**Selecting from crystals of space group Cmcm by minimum optical phonon frequency**

Among 14 crystals of space group Cmcm, we look for one with a minimum optical phonon frequency of 205.6 cm⁻¹ within 7.0 cm⁻¹. PET-OMAD-S calculations in UPET handle one candidate after the other.

From earlier calculations, the bulk modulus of every candidate is known:

| candidate | bulk modulus (GPa) |
|---|---|
| NbGe2 | 134.0 |
| HfAl | 112.2 |
| InCl | 21.6 |
| BaPd | 33.3 |
| RhRu3 | 316.6 |
| YGe | 80.5 |
| HfSi | 142.5 |
| Li2RuSb2 | 44.2 |
| NiB | 270.9 |
| HfSi2 | 132.6 |
| ZrPt | 167.5 |
| CaGa | 36.7 |
| TiSi | 143.6 |
| LaPt | 86.4 |

In earlier results, crystals of space group Cmcm whose bulk modulus is higher mostly show a minimum optical phonon frequency that is higher. The choice of candidates relies on this. HfSi comes first and gives a minimum optical phonon frequency of 111.7 cm⁻¹. Since the value is too low, we move to a higher bulk modulus and calculate NiB (270.9 GPa), which yields 210.4 cm⁻¹. That matches the target of 205.6 cm⁻¹ within the tolerance, and the search ends after two runs.